The task is to find the strain along [001] under uniaxial stress at which Al2InAs3 (Imm2) has a band gap of 1.66 eV, within 0.01 eV. The calculations use r2SCAN in VASP 6.6.1. Runs are possible only at -1, 0, +1 and +2 %.

The search starts at 0 %. The result is 1.63 eV.

The value is below the target. With one point the direction is unknown. A second run at +1 % gives 1.58 eV.

By a straight line through the last two results, the target lies at about -0.6 %. The nearest setting available is -1 %. There the result is 1.67 eV.

This is within the tolerance of the target. The search ends with three runs in total.